For CaO (rock salt), the shear strain between [110] and [001] is sought at which the lattice thermal conductivity at 300 K comes to 29.18 W/(m K), within 0.10 W/(m K). Each run is a calculation with r2SCAN in VASP 6.6.1. The set of settings at which calculations were possible is limited to 0, +1.5, +3 and +4.5 %.

The search begins at 0 %, where the value obtained is 30.37 W/(m K). A value that is too high at an extreme setting leaves only one direction open. Accordingly, +3 % was examined next, and it gave 29.41 W/(m K). The direction was correct but the step too small. A further run at +4.5 % yields 28.82 W/(m K). No setting satisfies the requirement. The target, 29.18 W/(m K), falls between the results obtained with the neighbouring settings +3 % and +4.5 %, and neither is within the tolerance. Setting +3 % comes nearest, with 29.41 W/(m K). Interpolating linearly between the two gives approximately +3.6 %.